## Searching crystals that contain silicon for a target band gap

Which of 15 crystals that contain silicon has a band gap of 2.467 eV, within 0.200 eV? We calculate the band gap for one candidate at a time, with HSE06@PBE in GPAW 26.7.0. Before these calculations we relax all structures with PBE.

For all candidates the mean atomic mass is known in advance. Here it is:

| candidate | structure | mean atomic mass (u) |
|---|---|---|
| SiGe4 | C2/m | 63.72 |
| SiGe2PbO8 | P2 | 42.38 |
| AlInSi2O7 | C2/m | 28.18 |
| Si3Ge4Sn | I-42m | 61.69 |
| Si3GeO8 | C2/m | 23.74 |
| Hf2SiGeO8 | Cmmm | 48.81 |
| SiGeSnN4 | P2_1/m | 39.35 |
| ZrSi3O8 | Fmm2 | 25.29 |
| SiO2 | P3_121 | 20.03 |
| MgZnSiO4 | Imma | 25.97 |
| SiGe2SnS5 | Cm | 50.26 |
| Si2GeSnO8 | Cmm2 | 31.29 |
| Si3GeO8 | Imm2 | 23.74 |
| HfSi2PbN4O2 | P1 | 52.99 |
| Li2Si2O5 | Ccc2 | 16.67 |

We draw on earlier results for crystals that contain silicon. In these, a higher mean atomic mass mostly means a smaller band gap. That steers the choice.

First we calculate AlInSi2O7. We get 4.482 eV. The result lies above the target. The next candidate needs a higher mean atomic mass. We take SiGeSnN4 (39.35 u) and get 2.864 eV. Fit a straight line to the last two results. The target sits at a mean atomic mass of about 42.09 u. SiGe2PbO8, with 42.38 u, is the best match left and yields 2.397 eV. So this crystal is the one we want. The search ends.